### Screening crystals of space group Pmmm for a target Fermi velocity

We search 8 crystals of space group Pmmm for a Fermi velocity of 2.26 ×10⁵ m/s. The tolerance is 0.05 ×10⁵ m/s. Candidates are calculated one after the other with rev-vdW-DF2 in VASP 6.6.1. We used structures relaxed with PBEsol. The table lists the mean atomic mass of each candidate, which is already known.

```
candidate,mean atomic mass (u)
NbCoAgRu,90.19
CoNiPtW,124.14
FeCoNiPt,92.14
NbCoAgRh,90.65
MnCoNiPt,91.91
CoNiCuPt,94.06
NbCoCuAg,80.81
CoNiPtRu,103.44
```

The choice follows a trend from earlier results for crystals of space group Pmmm: where the mean atomic mass is higher, the Fermi velocity is mostly lower. We start with NbCoAgRh. It gives 3.67 ×10⁵ m/s. Too high, so a crystal with a higher mean atomic mass is tried: CoNiPtW, at 124.14 u, which gives 2.22 ×10⁵ m/s. The tolerance is met. The search is complete after two runs.